## Matching a set substitution energy among antimony-doped crystals

Using PBEsol in the unnamed code, candidates from 13 antimony-doped crystals are calculated in turn to find a substitution energy of 2.755 eV, within 0.100 eV. Change in volume per atom of each candidate, from earlier calculations:

| candidate | crystal structure | defect | change in volume (%) |
|---|---|---|---|
| Ga5As3P2 | R3m | Sb-doped, cell of 40 atoms | 1.3 |
| Si9Sn | R3m | Sb-doped, cell of 40 atoms | -0.1 |
| Nb2WCN2 | Amm2 | Sb-doped, cell of 30 atoms | 1.6 |
| Pt4Si3Ge | Pm | Sb-doped, cell of 32 atoms | 2.4 |
| SnPb5Te4S2 | Pm | Sb-doped, cell of 24 atoms | -0.8 |
| Hf5Si3 | P6_3/mcm | Sb-doped, cell of 32 atoms | 1.5 |
| Si3Sn2 | R-3m | Sb-doped, cell of 30 atoms | 0.1 |
| Pb6Te2Se3S | P3m1 | Sb-doped, cell of 36 atoms | -0.5 |
| Si2GeSn | P-6m2 | Sb-doped, cell of 32 atoms | 0.2 |
| Y2Al3SiSn | Cm | Sb-doped, cell of 28 atoms | 0.0 |
| CoSe | NiAs type | Sb-doped, cell of 36 atoms | 4.9 |
| Hf5Ge3 | P6_3/mcm | Sb-doped, cell of 32 atoms | 1.2 |
| Zn3Ga2Se6 | R3 | Sb-doped, cell of 33 atoms | 1.3 |

The choice follows earlier results for antimony-doped crystals: those with a larger change in volume per atom mostly have a higher substitution energy as well. The search begins with Sb-doped SnPb5Te4S2, whose substitution energy is 1.096 eV. To raise the result, the next crystal has a larger change in volume per atom: Sb-doped Hf5Ge3, at 1.2 %. Its calculation gives 0.760 eV. Against the rule of thumb, Sb-doped Hf5Ge3 moved the result away from the target. So the change in volume per atom is not the only factor. Searching on. Since the value is too low, Sb-doped Pt4Si3Ge is tried next for its larger change in volume per atom of 2.4 %. It gives 1.328 eV. That is below the target, so the next candidate should have a larger change in volume per atom: Sb-doped CoSe, whose change in volume per atom is 4.9 %. It gives 2.742 eV. Close enough to 2.755 eV, so this crystal is the one looked for.